# Worked example: searching crystals that contain tin for a given Fermi velocity

The task is to find, among 8 crystals that contain tin, a crystal whose Fermi velocity is 11.11 ×10⁵ m/s within 0.10 ×10⁵ m/s. Each candidate is computed in turn with HSE06 in VASP. All geometries come from an earlier relaxation with r2SCAN. The candidates, with their known mean atomic mass, are:

| candidate | structure | mean atomic mass (u) |
|---|---|---|
| Si3Sn | Fm-3m | 50.7 |
| Pd3Sn | Fm-3m | 109.5 |
| Ag3Sn | Fm-3m | 110.6 |
| CuPd2Sn | Heusler | 98.8 |
| Ag3Sn | Imm2 | 110.6 |
| AuSn | CsCl type | 157.8 |
| AuSn | NiAs type | 157.8 |
| Ni3Sn | Fm-3m | 73.7 |

Since earlier results for crystals that contain tin show that a higher mean atomic mass mostly comes with a higher Fermi velocity, the mean atomic mass serves as a guide.

We begin with Ni3Sn and obtain 7.72 ×10⁵ m/s. As the value falls short of the target, the next candidate should have a higher mean atomic mass. This is Ag3Sn (Imm2), at 110.6 u, which gives 11.13 ×10⁵ m/s. Here we have found the crystal in question, and no further run is needed.